To find the strain along [100] under uniaxial stress at which NbMo3Te3Se2S3 (Pm) has a density of 6.754 g/cm³ (within 0.004 g/cm³), I ran a series of PBE+D3(BJ) calculations with VASP. We can run the calculation at 0, +0.75, +1.5 and +2.25 % and at no other setting.

At +2.25 %, the first result is 6.695 g/cm³. At this point the result is too low. We know that stretching a crystal usually lowers its density, so the search moves to +0.75 %, and that run gives 6.755 g/cm³. That is within the tolerance of the target, so the search stops here. Interpolated from the runs, exactly 6.754 g/cm³ corresponds to around +0.775 %.